This search addresses the share of As replaced by P at which AlGa3SbAs3 (Pmm2) attains a volume per atom of 24.4 Å³ (tolerance 0.1 Å³), using UPET at the PET-OMat-S level. Only the settings 0, 33.3, 66.7 and 100 % were accessible to the calculations.

An initial run at 0 % yields 25.2 Å³.

The value from the first run at an extreme setting was found to be too high, which left settings on one side only. 66.7 % was taken next and gave 23.6 Å³.

Linear estimation based on the last two runs gives a setting of about 33 %. The run at 33.3 %, the closest available, results in 24.4 Å³.

The tolerance is therefore satisfied, and the search was completed after three runs.